The question: which of 8 crystals that contain gallium has a band gap of 0.906 eV, within 0.100 eV? The band gap is calculated with HSE06 in VASP, for one candidate at a time. Structural relaxation was done first, with r2SCAN, not with the method used for the values here. The known values of mean atomic mass for the candidates are as follows.

```
candidate    structure  mean atomic mass (u)
Ga2InAs2P         Imm2                    73
ScGa3N4             Pm                    39
Ga4Sb3As          P3m1                    90
AlGaIn8Sb10         Cm                   112
GaInTeS           Fmmm                    86
GaBN2             P3m1                    27
AlGa2SbN2         P3m1                    53
GaInO3            C2/m                    47
```

We use a rule from earlier results for crystals that contain gallium. A higher mean atomic mass usually comes with a smaller band gap. This guides the choice.

First up is GaInO3, with a result of 3.103 eV.

A higher mean atomic mass should bring the value down. So we try GaInTeS, at 86 u. The result is 0.480 eV.

The last two results, joined by a straight line, point to a mean atomic mass of roughly 80 u. Next: Ga2InAs2P (73 u), result 1.322 eV.

The search ends here without a match. The results so far and the rule behind the search suggest that the wanted crystal should have a mean atomic mass between 73 u and 86 u. None of the untried candidates falls in that range. The closest result was that of Ga2InAs2P, at 1.322 eV.